**A computational search of crystals that contain potassium for a specified density**

Among 10 crystals that contain potassium, the aim is a density of 2.40 g/cm³ (tolerance 0.20 g/cm³). Candidates are calculated one by one using PET-OMat-S in UPET 0.3.1. For all candidates, the mean atomic mass is available beforehand:

<table>
<tr><th>candidate</th><th>mean atomic mass (u)</th></tr>
<tr><td>K2SnI6 (Fm-3m)</td><td>106.5</td></tr>
<tr><td>KEuCu5Pd5 (Cmm2)</td><td>86.7</td></tr>
<tr><td>K2Li8TaNbO10 (P1)</td><td>25.8</td></tr>
<tr><td>KScHf2Se6 (Amm2)</td><td>91.5</td></tr>
<tr><td>K3Ca2SbO6 (Fddd)</td><td>34.6</td></tr>
<tr><td>KEuZn5Pd5 (Cmm2)</td><td>87.5</td></tr>
<tr><td>K4Na2MnCl8 (I4/mmm)</td><td>36.1</td></tr>
<tr><td>K2PtI6 (Fm-3m)</td><td>115.0</td></tr>
<tr><td>RbKCl2 (P4/mmm)</td><td>48.9</td></tr>
<tr><td>K4Cd2CS2 (P4/mmm)</td><td>50.8</td></tr>
</table>

Prior data on crystals that contain potassium link a higher mean atomic mass with a higher density in most cases. This relation directs the search.

We start with KScHf2Se6, which gives 5.25 g/cm³.

Too high: the next candidate needs a lower mean atomic mass. RbKCl2, at 48.9 u, yields 2.30 g/cm³.

This crystal meets the target of 2.40 g/cm³ within the tolerance, so the search stops here.